Progress on adjusting biaxial strain in the (0001) plane to bring the Fermi velocity of NiRu (R-3m) to a target value

Using r2SCAN in VASP, we search for the biaxial strain in the (0001) plane that brings the Fermi velocity of NiRu (R-3m) to 3.27 ×10⁵ m/s, accepting any result within 0.01 ×10⁵ m/s. The available settings are 0, +1.2, +2.4 and +3.6 %, and any answer must come from this list.

At +2.4 %, the starting point, the result is 3.15 ×10⁵ m/s.

The value is below the target. With only one point we cannot yet see the direction, so the next run was at +1.2 %, giving 3.22 ×10⁵ m/s.

Drawing a straight line through the last two results puts the target at roughly +0.3 %. The next run was therefore at 0 %, the nearest available setting, and gives 3.27 ×10⁵ m/s.

The value is within the tolerance, and we stopped the search at this point, after three runs in total.